Matching a desired elastic constant C12 within a set of crystals of space group P3m1 that contain nitrogen

Which of 10 crystals of space group P3m1 that contain nitrogen has an elastic constant C12 of 66.16 GPa, within 2.00 GPa? To find out, we calculate the elastic constant C12 of one candidate after another with PET-OMAD-S in UPET 0.3.1.

The table below gives the formation energy of the candidates, as obtained in earlier calculations.

| candidate | formation energy (eV/atom) |
|---|---|
| MgSiN2 | -0.956 |
| MgGeN2 | -0.492 |
| Y3Sc2AlN6 | -1.752 |
| GaAlN2 | -1.048 |
| YInN2 | -0.806 |
| MgSnN2 | -0.346 |
| Ga5InAs5N | -0.127 |
| Hf2NbCN2 | -1.497 |
| Y3Sc2GaN6 | -1.599 |
| AlInSbN | -0.010 |

Since earlier results for crystals of space group P3m1 that contain nitrogen show that a higher formation energy mostly goes with a lower elastic constant C12, the formation energy serves as a guide in this search.

The first candidate is Ga5InAs5N, and its elastic constant C12 comes out as 69.25 GPa. To bring the value down, we go to a higher formation energy. The candidate AlInSbN, at -0.010 eV/atom, gives 65.64 GPa. This crystal is the one sought, and the search ends with two runs in total.